The aim was to find, among 12 crystals of space group P1, one whose minimum optical phonon frequency is 27.10 cm⁻¹ to within 4.00 cm⁻¹, calculating candidates one after another with SevenNet-l3i5+D3(BJ) in SevenNet.

The bulk modulus of every candidate is available from earlier calculations and is collected here.

\begin{tabular}{lr}
\hline
candidate & bulk modulus (GPa) \\
\hline
ZrHfSi2N4O2 & 100 \\
ZrHf2Si3O12 & 38 \\
YTaBr7F & 12 \\
YTaIBr7 & 12 \\
Mg3ZnSi2Sn2O12 & 104 \\
HfTiSi2N4O2 & 101 \\
Si11GeN16 & 219 \\
HfSi2PbN4O2 & 92 \\
ZrHf3O8 & 175 \\
Mg3Ti2ZnSi2O12 & 100 \\
ZrSi3Sn2O12 & 32 \\
ZrNb2Si3O12 & 37 \\
\hline
\end{tabular}

Earlier results for crystals of space group P1 show that those with a higher bulk modulus mostly have a higher minimum optical phonon frequency, which guides the choice among these candidates.

1. For HfTiSi2N4O2, the first candidate, the minimum optical phonon frequency is 123.66 cm⁻¹.
2. This is too high, so we turned to a crystal with a lower bulk modulus: YTaIBr7, whose bulk modulus is 12 GPa, gives 26.99 cm⁻¹.

This lies within the tolerance around the target of 27.10 cm⁻¹, so this crystal is the one sought, found after two runs.